## The band gap of crystals that contain arsenic: selection of a crystal with the wanted value

Among 12 crystals that contain arsenic, one with a band gap of 3.701 eV within 0.100 eV is searched for. Each candidate is calculated in turn with PBE using VASP 6.6.1.

Each candidate is listed below together with its known mean atomic mass.

| candidate | mean atomic mass (u) |
|---|---|
| Al4GaSbAs4 (R3m) | 59.9 |
| Na2PdAs2 (Cmcm) | 60.4 |
| Ga3AsP2 (Imm2) | 57.7 |
| TaPb2AsS6 (C2/m) | 86.3 |
| Al6Sb3As2P (Pm) | 59.0 |
| Al3In3AsP5 (Pmm2) | 54.6 |
| PdPtAsI (P3m1) | 125.8 |
| Al3SbAs2O12 (C2) | 30.3 |
| NaCaAsO4 (Pnma) | 28.9 |
| CrFeBAs (Pmn2_1) | 48.4 |
| Al2Ga4AsP2N3 (C2) | 42.6 |
| In4SbAs3 (Cmmm) | 100.7 |

The choice is guided by a trend seen in earlier results for crystals that contain arsenic: as the mean atomic mass rises, the band gap mostly falls.

A band gap of 3.146 eV is obtained for Al3SbAs2O12, the first candidate. Since the value is too low, NaCaAsO4 is calculated next for its lower mean atomic mass of 28.9 u. The result is 3.678 eV. The crystal sought is thus identified after two runs.